At which strain along [001] under uniaxial stress does the volume per atom of SiO2 (Fd-3m) reach 17.204 Å³, give or take 0.005 Å³? Calculations with r2SCAN in GPAW 26.7.0 can answer that. The possible settings are 0, +1.2, +2.4 and +3.6 %. Runs at other values are not an option.

The search opens at 0 %, with a result of 17.170 Å³. With the current value too low, we can use a simple physical fact. Stretching a crystal usually gives it more volume. Following this, the search moves to +2.4 % and obtains 17.240 Å³. Drawing a straight line through the last two results puts the target near +1.2 %. We take +1.2 %, the closest setting on offer, and get 17.207 Å³. That is within the tolerance, so the search ends here after three runs.